The density of ScNbGe2O6 (Amm2) is to reach 4.541 g/cm³, within 0.007 g/cm³, by a suitable choice of biaxial strain in the (001) plane. Calculations with PBE in Quantum ESPRESSO 7.5 find it. Only the settings -3, -2, -1 and 0 % can be used for runs.

At -3 %, the first run gives 4.599 g/cm³.

The value is too high. We know that stretching a crystal usually lowers its density, so -1 % is the setting to try, and it yields 4.527 g/cm³.

Between -3 % and -1 % the result crosses the target, so the next setting is -2 %. It gives 4.564 g/cm³.

Between -2 % and -1 % the result passes 4.541 g/cm³, but no available setting lies within the tolerance. Best: -1 %, giving 4.527 g/cm³. A straight line through the two results gives about -1.4 % for 4.541 g/cm³.